**Finding the biaxial strain in the (100) plane that gives ZnGeN2 (Pna2_1) a chosen volume per atom**

Problem: find the biaxial strain in the (100) plane for which the calculated volume per atom of ZnGeN2 (Pna2_1) lies within 0.010 Å³ of 11.794 Å³. Method: PBE, in CP2K. Only the following settings are available for runs: -1.5, -1, -0.5 and 0 %.

We begin at 0 % and obtain 11.877 Å³.

Because stretching a crystal usually gives it more volume, a result that is too high points toward -1 %. Running at -1 %, we obtain 11.712 Å³.

If the value changes linearly, the target lies at about -0.50 %. So we take -0.5 %, the nearest setting, and find 11.794 Å³.

The value falls within the tolerance, so no further runs are needed. In all, the search took three runs.